Runs with MEAM in LAMMPS 22 Jul 2025 determine at which biaxial strain in the (0001) plane the mean nearest-neighbour distance of Nb6Fe7 (R-3m) equals 2.524 Å, within 0.002 Å. We can run calculations only at -1, 0, +1 and +2 %.

We start at 0 % and obtain 2.541 Å. This is too high, and one run does not show which way to move, so the second run goes to +2 %. It gives 2.509 Å. The last two runs, joined by a straight line, point to roughly +1.1 %. At +1 %, the nearest available setting, the result is 2.524 Å. The result matches the target of 2.524 Å within the tolerance, and the search stops after three runs.

The table below lists all runs described above in the order in which they were made.

```json
[
  {"strain (%)": 0, "mean nearest-neighbour distance (Å)": 2.541},
  {"strain (%)": 2, "mean nearest-neighbour distance (Å)": 2.509},
  {"strain (%)": 1, "mean nearest-neighbour distance (Å)": 2.524}
]
```